This search looks for the biaxial strain in the (0001) plane that gives BaAlBO3F2 (P-62c) a volume per atom of 11.892 Å³, within 0.010 Å³. Each run is a calculation with PBEsol in Quantum ESPRESSO. Runs were possible at a fixed set of values, namely -1.5, -1, -0.5 and 0 %.

A first run at 0 % returns 12.027 Å³. The value stands too high at this point. Because stretching a crystal usually gives it more volume, the right move is clear. The search goes to -0.5 %. There it finds 11.959 Å³. The last two runs define a straight line. It hits the target at roughly -0.99 %. At -1 %, the nearest setting, the value is 11.892 Å³. That counts as a match for 11.892 Å³. The search stops after three runs.